We want a crystal with an electron affinity of 4.18 eV, to within 0.02 eV, from a list of 8 films with (110) faces that contain arsenic. The calculations, with PBEsol in the unnamed code, go one candidate at a time. Previous calculations have established the mean nearest-neighbour distance of every candidate. These values are collected in the following table.

```
candidate         crystal structure                     film  mean nearest-neighbour distance (Å)
Be5Sn5As4P6(110)                  –  10 Å, As at the surface                                2.247
In5Sb2As3(110)                    –  11 Å, Sb at the surface                                2.642
AlAs(110)               zinc blende                   14.1 Å                                2.442
Ga3AsN2(110)                 Cmc2_1                   10.3 Å                                2.012
Ga2AsP(110)                   I-42d                   17.7 Å                                2.370
Mn2As2O7(110)                  C2/m                   15.7 Å                                1.768
AlGaInAs3(110)               C222_1                    5.5 Å                                2.457
Cd2Ge2As3P(110)                   –    8 Å, P at the surface                                2.417
```

For films with (110) faces that contain arsenic, earlier results suggest a useful rule: where the mean nearest-neighbour distance is larger, the electron affinity is mostly smaller. This helps decide which candidate to try.

We start with AlAs(110). Its electron affinity is 4.61 eV. The last result lies above the target, which calls for a larger mean nearest-neighbour distance. The candidate In5Sb2As3(110), at 2.642 Å, yields 4.08 eV. To bring the value up toward the target, we take AlGaInAs3(110), with a smaller mean nearest-neighbour distance of 2.457 Å. Its result is 4.18 eV. The target of 4.18 eV has now been reached closely enough, and this crystal ends the search after three runs.